Among 9 sheets that contain antimony, one with an ionisation energy of 5.488 eV, within 0.020 eV, is to be found. Candidates are calculated one by one with r2SCAN in GPAW. The crystal structures used here had been relaxed beforehand with PBEsol.

For each candidate, the band gap is available from earlier calculations, as listed here.

```
candidate  band gap (eV)
Sb2S3              1.423
HgSbSe2S           1.107
BaSb2Te4           1.090
Sb2Se3             0.790
InGeSbTe4          0.294
Sb2Te3             0.950
PbSb2Te4           1.001
SnSb2Te4           0.758
BiSbTe3            1.061
```

Among sheets that contain antimony, a larger band gap mostly goes with a higher ionisation energy, according to earlier results. This helps us choose the next candidate.

A calculation for HgSbSe2S comes first and yields 6.035 eV.

This is too high, so we turn to a crystal with a smaller band gap: SnSb2Te4, with 0.758 eV. It gives 4.876 eV.

From a straight line through the last two results we estimate a band gap of 0.942 eV. The nearest candidate left is Sb2Te3, with 0.950 eV, giving 4.949 eV.

This is too low, so we turn to a crystal with a larger band gap: BaSb2Te4, with 1.090 eV. It gives 5.477 eV.

This crystal meets the requirement, and we stop here after four runs.